For Hf3Pt (P6_3/mmc), the density should reach 15.92 g/cm³, within 0.10 g/cm³. The pressure needed is found with SevenNet-0 in SevenNet. Calculations are available only at 0, 2.5, 5 and 10 GPa.

Starting at 0 GPa, the value is 15.13 g/cm³. The value so far is too low. Since pressure raises the density, the next setting is 5 GPa, which gives 15.71 g/cm³. The last step went the right way but not far enough, so the next run is at 10 GPa. It gives 16.20 g/cm³. The search ends without a match. Settings 5 GPa and 10 GPa are neighbours whose results enclose 15.92 g/cm³, yet both miss the tolerance. The best available is 5 GPa (15.71 g/cm³), and interpolating between the two gives about 7.1 GPa.